Finding the biaxial strain in the (001) plane at which Co2Ni2Si3Ge (Pm) has a given in-plane stress

We want the in-plane stress of Co2Ni2Si3Ge (Pm) to be 2.923 GPa, within 0.500 GPa. The question is which biaxial strain in the (001) plane gives this. Calculations with SevenNet-0 in SevenNet answer it. Only the following settings can be computed: -3, -1.5, +1.5 and +3 %.

First, a run at -1.5 %. This gives -2.440 GPa. We have a value that is too low. It is known that more stretching needs more tensile stress. This points to +3 % as the next setting. That run gives 5.173 GPa.

Draw a straight line through the last two results. It meets the target near +1.7 %. We run at +1.5 %, the closest setting. The result is 2.798 GPa. That is within the tolerance, and no further run is needed.

The table below lists all runs described above, in the order in which they were made.

| strain (%) | in-plane stress (GPa) |
|---|---|
| -1.5 | -2.440 |
| 3 | 5.173 |
| 1.5 | 2.798 |